Goal: find which of 8 crystals of two elements has an effective electron mass of 0.822 mₑ, within 0.020 mₑ. The effective electron mass is calculated for one candidate at a time with r2SCAN+D4 in the unnamed code. The candidates, with minimum direct gap as known from earlier calculations:

| candidate | minimum direct gap (eV) |
|---|---|
| MgO (wurtzite) | 4.2 |
| AcBr3 (P6_3/m) | 4.6 |
| Sb2Te3 (R-3m) | 0.3 |
| AlN (wurtzite) | 4.9 |
| AcCl3 (P6_3/m) | 5.6 |
| AlCl3 (C2/m) | 5.9 |
| InS (C2/m) | 2.0 |
| AcI3 (P6_3/m) | 3.3 |

The choice follows earlier results for crystals of two elements: those with a larger minimum direct gap mostly have a larger effective electron mass as well. First candidate: AcI3, with an effective electron mass of 0.662 mₑ. Since the value is too low, MgO is tried next for its larger minimum direct gap of 4.2 eV. It gives 0.366 mₑ. Contrary to the rule of thumb, MgO moved away from the target, so the minimum direct gap is not all that matters. The search continues. To raise the result, the next crystal has a larger minimum direct gap: AlCl3, at 5.9 eV. Its calculation gives 1.012 mₑ. Following a straight line through the last two results, a minimum direct gap of about 5.4 eV should fit. AcCl3, with 5.6 eV, is the nearest remaining and gives 0.835 mₑ. This is the crystal sought, and the search ends.